For SrTaNO2 (I4/mcm), the question was at which biaxial strain in the (100) plane its mean nearest-neighbour distance would equal 2.189 Å, within 0.002 Å. It was answered with PET-OMat-S calculations run in UPET. Only 0, +1.5, +3 and +4.5 % were available as settings for the runs.

The search began at 0 %, which gave 2.162 Å.

The value so far was too low. Since stretching a crystal usually moves its atoms apart, the next run used +3 %, which gave 2.189 Å.

That value was close enough to 2.189 Å, and the search stopped there, having taken two runs.